### Selection of crystals of space group C2/m by density

Among 11 crystals of space group C2/m, a crystal with a density of 7.75 g/cm³ within 0.10 g/cm³ is sought. The density is obtained for one candidate after another from PET-OMat-S+D3(BJ) calculations in UPET.

The mean atomic masses of the candidates are known beforehand and are tabulated below.

| candidate | mean atomic mass (u) |
|---|---|
| Sr6ZnRu2O12 | 46.9 |
| BiI3 | 147.4 |
| GaAuBr4 | 97.7 |
| LuAlO3 | 50.0 |
| MgSn2O3 | 51.6 |
| Zr4HfPtS12 | 62.4 |
| NiPS3 | 37.2 |
| Bi4TeSe5 | 135.8 |
| ZrHf3S8 | 73.6 |
| Ba2TaBiO6 | 76.1 |
| WMoSe4 | 99.3 |

Among crystals of space group C2/m, a higher mean atomic mass has in earlier results mostly gone with a higher density. The choice of candidates is guided accordingly.

The first candidate is ZrHf3S8, whose density comes out as 5.66 g/cm³.

Since the result falls short of the target, the next candidate should have a higher mean atomic mass. This is Bi4TeSe5 (135.8 u), which gives 7.71 g/cm³.

This is the crystal that was sought, and the search ends.